For BaF2 (fluorite), the biaxial strain in the (111) plane is varied until the calculated maximum zone-centre phonon frequency without LO shift equals 250.14 cm⁻¹ within 0.80 cm⁻¹. All runs use PBEsol in GPAW. Only the following settings can be evaluated: -3, -2, -1 and 0 %.

The first run, at 0 %, gives 247.62 cm⁻¹. With the first run at the limit of the range giving too low a value, the remaining settings all lie on one side of it. Of these, -1 % is taken next. The result is 250.10 cm⁻¹. The result agrees with the target of 250.14 cm⁻¹ within the tolerance, so no further runs are needed.